Calculations with MACE-MPA-0 in MACE were used to find the strain along [1-100] under uniaxial stress giving VSiC2 (P6_3mc) a volume per atom of 11.06 Å³, within 0.01 Å³. No runs were possible between or beyond the listed settings, which were -2.25, -1.5, -0.75 and 0 %.

The search began at 0 %, which gave 11.09 Å³.

Because stretching a crystal usually gives it more volume and the value so far was too high, the setting -0.75 % was tried next. It gave 11.06 Å³.

That met the target of 11.06 Å³ within the tolerance, so the search stopped.